**Finding a crystal with a set density among crystals of two elements**

Among 9 crystals of two elements, which reaches a density of 6.8 g/cm³ to within 0.2 g/cm³? Unnamed-code calculations with LDA, one candidate at a time, will tell. The candidates and their known mean atomic mass:

| candidate | structure | mean atomic mass (u) |
|---|---|---|
| CuO | Cc | 39.77 |
| AgRh | WC type | 105.39 |
| AlN | P1 | 20.49 |
| ZrC | rock salt | 51.62 |
| LaSc | NiAs type | 91.93 |
| NbAs | I4_1md | 83.91 |
| FeCo | CsCl type | 57.39 |
| LiF | rock salt | 12.97 |
| NaBi | P4/mmm | 115.98 |

Guide for the choice: in earlier results for crystals of two elements, the density was mostly higher where the mean atomic mass was higher. The first candidate is NaBi, with a density of 7.3 g/cm³. The value exceeds the target, so the next candidate has a lower mean atomic mass. AgRh, at 105.39 u, gives 12.0 g/cm³. With AgRh the result moved the wrong way, which shows that the mean atomic mass does not account for everything. Since that is too high, CuO, with a lower mean atomic mass of 39.77 u, is next. Result: 6.4 g/cm³. Linear estimate: mean atomic mass ≈ 44.46 u. Closest remaining candidate: ZrC, at 51.62 u. Result: 6.9 g/cm³. This crystal is the one sought, and the search ends here.